Among 11 crystals of space group Pc, we look for a formation energy of -1.026 eV/atom, within 0.060 eV/atom, and run PBEsol in CP2K on one candidate at a time. Earlier calculations give the mean nearest-neighbour distance of each candidate, as the table lists.

| candidate | mean nearest-neighbour distance (Å) |
|---|---|
| TiSnS4 | 2.4705 |
| ZrSnS4 | 2.5771 |
| Cd2Pb2TeSe2S | 2.8034 |
| TaNbP2 | 2.5185 |
| SnSiO4 | 1.7489 |
| SiGeO4 | 1.6787 |
| ZrHfSe4 | 2.6706 |
| HfTiSe4 | 2.5114 |
| Li2MnSnS4 | 2.3981 |
| Li2ZnSnS4 | 2.3645 |
| Sb4SeS | 2.7300 |

Earlier work on crystals of space group Pc shows the formation energy mostly rising together with the mean nearest-neighbour distance, so candidates with a larger mean nearest-neighbour distance are expected to have a higher formation energy. For ZrSnS4, the first candidate, we obtain a formation energy of -0.890 eV/atom. The result exceeds the target. We therefore pick HfTiSe4, whose mean nearest-neighbour distance is smaller at 2.5114 Å, and obtain -1.043 eV/atom. This crystal meets -1.026 eV/atom, and the search concludes.